Calculations with LAK in VASP 6.6.1 are used to find at which biaxial strain in the (001) plane the minimum direct gap of TaAlN2O (C2/m) comes to 2.063 eV, within 0.005 eV. The structures used here had been relaxed beforehand with PBEsol. Runs could be performed at 0, +0.8, +1.6 and +2.4 % and at no other settings.

Starting at 0 %, the value obtained is 2.119 eV.

With the first run placed at the extreme end of the range and its result too high, the search could only move in one direction. +1.6 % was therefore tried next, giving 2.065 eV. Since this is within the tolerance of the target value, the search was complete after two runs.